The biaxial strain in its plane at which NbSnTe2Se2 (single layer) attains a given film height

At what biaxial strain in its plane does the film height of NbSnTe2Se2 (single layer) come to 3.30 Å, within 0.01 Å? This is settled by calculations with SevenNet-l3i5 in SevenNet. Runs could be performed at 0, +1.2, +2.4 and +4.8 % and at no other settings.

Starting at 0 %, the result is 3.33 Å. The value from the first run, made at an extreme setting, exceeds the target. With the search thus confined to one side, +2.4 % follows and gives 3.24 Å.

Drawn through the last two runs, a straight line meets the target at about +0.8 %. The next run is at +1.2 %, the nearest setting, and gives 3.28 Å. The search ends without a match. The settings 0 % and +1.2 % are neighbours whose results bracket the target of 3.30 Å, though both miss the tolerance. The closest result is that of +1.2 %, at 3.28 Å, and a linear estimate puts the target at about +0.7 %.